Target: a formation energy of -3.4776 eV/atom, within 0.1000 eV/atom, among 12 crystals of four elements. Each candidate is calculated with r2SCAN+D3(BJ)-ATM in the unnamed code, one after the other.

The mean atomic mass of each candidate is already known and is listed below.

| candidate | structure | mean atomic mass (u) |
|---|---|---|
| ReW3Se3S5 | P3m1 | 95 |
| Mg4SiSnO8 | F-43m | 27 |
| Sr2NbInO6 | Fm-3m | 48 |
| Nb3Mo3C2N4 | P-3m1 | 54 |
| Ga3InTe2Se2 | P3m1 | 92 |
| Hf3Mo3C2N4 | P-3m1 | 75 |
| HfTiCN | P3m1 | 63 |
| ZrHfSn2S8 | Pm | 64 |
| HfTi2Ta2Si5 | R3m | 78 |
| AlInCdO4 | R3m | 45 |
| Zr2AuIrSn2 | R3m | 135 |
| K2NaAlF6 | Fm-3m | 24 |

The choice of candidate follows a trend from earlier results for crystals of four elements: where the mean atomic mass is higher, the formation energy is mostly higher as well.

The search starts with Ga3InTe2Se2, which gives -0.4943 eV/atom.

The result lies above the target. Next is K2NaAlF6, whose mean atomic mass of 24 u is lower, and the calculation gives -3.5029 eV/atom.

The result is close enough to the target, and the search stops at this crystal.